## Crystals of three elements selected by minimum direct gap

Among 12 crystals of three elements, one with a minimum direct gap of 6.30 eV within 0.20 eV is sought. Candidates are calculated one after another using G0W0@PBE in VASP 6.6.1. The crystal structures were relaxed beforehand with PBE.

The candidates and their previously known mean atomic mass are as follows.

```
candidate  structure  mean atomic mass (u)
AlBAs2         P-4m2                  46.9
Si2N2O        Cmc2_1                  20.0
Al2GaN3         P3m1                  27.6
LiScF4          R-3m                  21.3
GeSnC6         P-42m                  32.9
Ti2N2O        Cmc2_1                  27.9
ZrTiO4        P4/mmm                  33.8
BaLiAs         P-6m2                  73.1
ScAlO3           R3m                  24.0
Mg2PI           P3m1                  51.6
Al3BN4         P-43m                  18.5
GaAlSb2         P3m1                  85.1
```

For crystals of three elements, previous results show a smaller minimum direct gap in most cases where the mean atomic mass is higher. This relation directs the search.

1. Si2N2O is taken first and gives 6.96 eV.
2. This is too high, so a crystal with a higher mean atomic mass is taken next: ScAlO3, whose mean atomic mass is 24.0 u. It gives 6.21 eV.

With its result inside the tolerance, this crystal is the one sought, and no further candidates are examined.